I wanted to find, among 8 crystals that contain phosphorus, one with a formation energy of -2.607 eV/atom give or take 0.080 eV/atom. Each candidate was calculated in turn with PBE+U in VASP 6.6.1. The mean atomic mass is already known for every candidate, as listed below.

| candidate | structure | mean atomic mass (u) |
|---|---|---|
| Eu2ZnP2 | Cmc2_1 | 86.25 |
| RbCoP3O9 | P-6c2 | 27.24 |
| Na2NiP2O7 | C2/c | 23.22 |
| ZnNi2P2O8 | Fddd | 28.67 |
| Eu6Ag23P | Fm-3m | 114.12 |
| CdNi2P2O8 | Fddd | 32.29 |
| EuIr4P4 | P4_2/nmc | 116.08 |
| NaCrP2O7 | P2_1 | 22.63 |

Earlier results for crystals that contain phosphorus suggest that the formation energy is mostly higher when the mean atomic mass is higher. That guided my choice.

The first candidate is Eu6Ag23P, and its formation energy comes out as -0.241 eV/atom. Since the value is too high, the next choice is NaCrP2O7, whose mean atomic mass is lower at 22.63 u. The result is -2.661 eV/atom. That matches -2.607 eV/atom, so this is the crystal I was after, found in two runs.